# A search over the pressure for a given lattice parameter c of In2CuSnO6 (P-6m2)

The exercise asked at which pressure the lattice parameter c of In2CuSnO6 (P-6m2) reached 11.48 Å, within 0.02 Å. Calculations with PET-OMat-S in UPET 0.3.1 were used to answer it. The available settings were 0, 5, 10 and 20 GPa, and no calculations were made between or beyond them.

At 20 GPa, the first calculation gave 11.24 Å. The result so far was too low. Since pressure usually shortens the lattice parameters, the next run used 10 GPa, which gave 11.44 Å. The direction was right, though the step was too small. A run at 0 GPa, further along, gave 11.68 Å. The target lay between the results at 0 GPa and 10 GPa, so the next run was made at 5 GPa, between the two. It gave 11.55 Å. The settings 5 GPa and 10 GPa were neighbours, and the target of 11.48 Å lay between their results. Neither result fell within the tolerance, so the search ended without a match. The closer of the two was 10 GPa, with 11.44 Å. A straight line between the two results reached the target at about 8.2 GPa.